We're looking among 9 crystals that contain calcium for one with an effective hole mass of 0.9 mₑ, to within 0.1 mₑ. We work through them one by one, using PBE in the unnamed code.

For each candidate, the minimum direct gap is already known from earlier calculations, as shown in the table.

| candidate | structure | minimum direct gap (eV) |
|---|---|---|
| NaCa2LaTi4O12 | P-42m | 1.9 |
| Ca2YInTe5 | P2_1 | 0.9 |
| CaZr2SnS6 | P4/mmm | 0.7 |
| Ba2CaCl6 | I4/mmm | 4.8 |
| CaO | rock salt | 4.0 |
| CaMg2HgS4 | R3m | 1.6 |
| CaZr2PbO6 | Cmmm | 3.0 |
| SrCaZr2O6 | Cmmm | 3.4 |
| CaHgGeSe3 | P-6 | 1.4 |

So to pick the next candidate, we lean on what earlier results show for crystals that contain calcium: those with a larger minimum direct gap mostly have a larger effective hole mass.

The first candidate is Ca2YInTe5, which gives 0.3 mₑ.

This is too low. A crystal with a larger minimum direct gap is next. This is NaCa2LaTi4O12, with a minimum direct gap of 1.9 eV. It gives 1.8 mₑ.

The linear estimate from the last two results says minimum direct gap should be about 1.3 eV. We take CaHgGeSe3, with 1.4 eV, the closest left, and get 0.9 mₑ.

That matches the target of 0.9 mₑ within the tolerance, so this crystal is the one we wanted.